You want to know which of 12 crystals of space group P4mm comes to a formation energy of −2.68 eV/atom, give or take 0.10 eV/atom. I work through them one at a time with SCAN in VASP.

Here is the mean nearest-neighbour distance for each candidate, as known from earlier calculations.

| candidate | mean nearest-neighbour distance (Å) |
|---|---|
| CaTaNO2 | 2.01 |
| TaWSi2Ge2 | 2.65 |
| TiAlCoAg | 2.54 |
| BaPd2AsP | 2.63 |
| HfGeO3 | 2.04 |
| BaTiS3 | 2.54 |
| KNbO3 | 2.11 |
| WMoSi2Ge2 | 2.60 |
| TiAlCoPt | 2.57 |
| NbWSi2Ge2 | 2.65 |
| MgHfO3 | 1.99 |
| CaHfPb2O6 | 2.14 |

I let earlier results for crystals of space group P4mm guide the choice. In those, the formation energy is mostly higher where the mean nearest-neighbour distance is larger.

1. First comes HfGeO3. Its formation energy is −2.55 eV/atom.
2. Since the result lies above the target, I pick CaTaNO2, whose mean nearest-neighbour distance is smaller at 2.01 Å. It gives −2.61 eV/atom.

That is within the tolerance, so this is the crystal the search was for.